Using VASP 6.6.1 at the PBEsol level, we search for the strain along [010] under uniaxial stress that brings the maximum zone-centre phonon frequency without LO shift of Al3AsPN (Imm2) to 505.46 cm⁻¹ within 0.50 cm⁻¹. Within this study, simulations are restricted to -1, -0.5, 0, +0.5 and +1 %.

A first calculation at 0 % returns 507.75 cm⁻¹. Above target after one run, the search continues at -1 %, with a result of 512.39 cm⁻¹.

Linear estimation from the last two points suggests about +0.49 %, so +0.5 % is run next, yielding 505.49 cm⁻¹. This value is within the tolerance, and the search stops here after three runs.

All runs described above are listed below in the order in which they were performed.

```
strain (%)  max. phonon at Γ, no LO shift (cm⁻¹)
0                                         507.75
-1                                        512.39
0.5                                       505.49
```